This search targets a mean nearest-neighbour distance of 2.444 Å, within 0.001 Å, for AlInP2 (P-4m2), varying the biaxial strain in the (001) plane. All runs use PET-OMAD-S in UPET. Calculations are available only at the following settings: -1, 0, +1 and +2 %.

At 0 %, the first run yields 2.437 Å.

It is known that stretching a crystal usually moves its atoms apart. As the value was too low, the search moved to +1 %, and the result was 2.444 Å.

This meets the target within the tolerance. In total, two runs were needed.